**Finding the strain along [001] under uniaxial stress at which SiO2 (rutile) reaches a target volume per atom**

The question is at which strain along [001] under uniaxial stress the volume per atom of SiO2 (rutile) reaches 7.515 Å³, within 0.006 Å³. This can be answered with calculations using non-SCC DFTB in DFTB+ 25.1. Only the following settings can be run: 0, +1, +2 and +3 %.

The first calculation is at 0 % and yields 7.480 Å³.
Here it helps to recall that stretching a crystal usually gives it more volume. The value is currently too low, so the next run uses +1 % and gives 7.517 Å³.
This result is close enough to 7.515 Å³, and the search ends after two runs.